# Mean nearest-neighbour distance of NbWSe4 (P-6m2) as a function of strain along [1-100] under uniaxial stress

The strain along [1-100] under uniaxial stress at which NbWSe4 (P-6m2) has a mean nearest-neighbour distance of 2.5515 Å (tolerance 0.0020 Å) is determined from a series of r2SCAN+rVV10 calculations with the unnamed code. Calculations are available only at -4.5, -3, -1.5 and 0 %.

Run 1: 0 %, result 2.5644 Å.

The result is too high. The next setting, −1.5 %, was taken on the side indicated by the fact that stretching a crystal usually moves its atoms apart. It gave 2.5526 Å.

The value of 2.5526 Å at −1.5 % lies within the tolerance, and the search ends after two runs.